Using UPET 0.3.1 with PET-OMat-S+D3(BJ), we calculate the mean nearest-neighbour distance of 12 crystals of space group Pm one at a time, until one reaches 1.70 Å within 0.04 Å. We already know the mean atomic mass of each crystal, and the table gives these values.

```
candidate	mean atomic mass (u)
In4SbAsP2	89.7
InSb3Te5Se	119.7
Al4SbAsP2	45.8
Be4IBr6Cl	56.5
W3MoTe2Se4S2	106.9
Al3In2B3N8	28.4
HfSi2N4	41.5
TaNb2VO10	41.3
Bi4SeS3Cl4	96.1
SiGe2SnO8	35.0
Si2GeSn2CN8	35.0
Ga4SbAsP2	67.2
```

Earlier results for crystals of space group Pm show that those with a higher mean atomic mass mostly have a larger mean nearest-neighbour distance. We use this to guide the choice of candidates.

We start the search with Al4SbAsP2 and obtain 2.41 Å. That lies above the target, so we look for a lower mean atomic mass. The choice is Al3In2B3N8, whose mean atomic mass is 28.4 u, and the result is 1.73 Å. This is close enough to the target, so we have found the crystal in question.